# Searching among crystals of space group C2/m that contain sulfur for a wanted volume per atom

The task is to find, among 8 crystals of space group C2/m that contain sulfur, one whose volume per atom is 15.5 Å³, within 0.3 Å³. Candidates are calculated one after another with SevenNet-0 in SevenNet.

For each candidate, the mean atomic mass is known in advance:

| candidate | mean atomic mass (u) |
|---|---|
| AgPS3 | 47.0 |
| MgTi2Se2S2 | 48.9 |
| Ge6SeS5 | 56.3 |
| Y4NbBi2SbS14 | 65.3 |
| Li2VNiS4 | 31.5 |
| Hf2Te2SeS | 120.5 |
| Ti5S8 | 38.1 |
| Ni3Bi2S2 | 94.0 |

Earlier results for crystals of space group C2/m that contain sulfur point to a trend. A higher mean atomic mass mostly comes with a larger volume per atom, so we pick candidates accordingly.

1. First up is MgTi2Se2S2, which gives 19.3 Å³.
2. That result is too high, so a crystal with a lower mean atomic mass comes next: Li2VNiS4, whose mean atomic mass is 31.5 u. It gives 15.3 Å³.

This is the crystal we were looking for, so the search ends here.